## Screening of crystals that contain oxygen for a chosen effective electron mass

The question here is which of 9 crystals that contain oxygen has an effective electron mass of 3.93 mₑ, within 0.04 mₑ. I calculated the effective electron mass for one candidate at a time with PBE in GPAW. I took the structures from an earlier relaxation with r2SCAN.

The band gap of each candidate is known from earlier calculations and is listed in the following table.

```json
[
  {"candidate": "TiSi3O8", "structure": "P3", "band gap (eV)": 4.1},
  {"candidate": "BaSrTi2O6", "structure": "P4/mmm", "band gap (eV)": 1.8},
  {"candidate": "MgZn2CdO4", "structure": "Pm", "band gap (eV)": 0.8},
  {"candidate": "Ba2TiSnO6", "structure": "P4/mmm", "band gap (eV)": 2.5},
  {"candidate": "Hf2TiSnPb4O12", "structure": "I4mm", "band gap (eV)": 2.4},
  {"candidate": "Sr2HfTiO6", "structure": "Pmm2", "band gap (eV)": 2.3},
  {"candidate": "SrTiO3", "structure": "cubic perovskite", "band gap (eV)": 1.9},
  {"candidate": "Sr3HfPb2O9", "structure": "Cmmm", "band gap (eV)": 0.8},
  {"candidate": "Sr2OF2", "structure": "Cmmm", "band gap (eV)": 2.9}
]
```

Earlier results show a tendency among crystals that contain oxygen: a larger band gap mostly goes with a larger effective electron mass. This served as a guide for the choice.

I began with SrTiO3, which gave 0.57 mₑ.

This is too low, so I turned to a crystal with a larger band gap: TiSi3O8, whose band gap is 4.1 eV. It gave 3.94 mₑ.

This crystal is the one that was sought, and the search ended after two runs.